The question is at which biaxial strain in the (001) plane the density of Si2GeSnO8 (P2/m) comes to 5.438 g/cm³, within 0.010 g/cm³. It was answered by calculations with PBE using GPAW. Only the values -2.4, -1.2, 0, +1.2 and +2.4 % can be sampled in the calculations.

A first run was made at +1.2 % and gave 5.377 g/cm³. Because stretching a crystal usually lowers its density, a value that is too low indicates on which side the next setting should lie. Accordingly, 0 % was tried, with a result of 5.439 g/cm³. This result is within the tolerance, so the search was concluded. Exactly 5.438 g/cm³ would be obtained at about +0.02 %, according to interpolation between the runs.